The question is at which strain along [001] under uniaxial stress the volume per atom of Co9S8 (Fm-3m) reaches 12.80 Å³, within 0.01 Å³. Calculations with LDA in CP2K 2026.2 answer it. Runs are available only at -3, -2, -1 and 0 %.

The first run, at 0 %, gives 12.91 Å³. The last result was too high. The next setting was chosen on the side indicated by a known effect. That effect is that stretching a crystal usually gives it more volume. With -1 %, the value is 12.85 Å³. A straight line through the last two runs reaches the target at about -1.8 %. The nearest available setting is -2 %. It gives 12.80 Å³. The target of 12.80 Å³ is reached within the tolerance. The search ends here after three runs.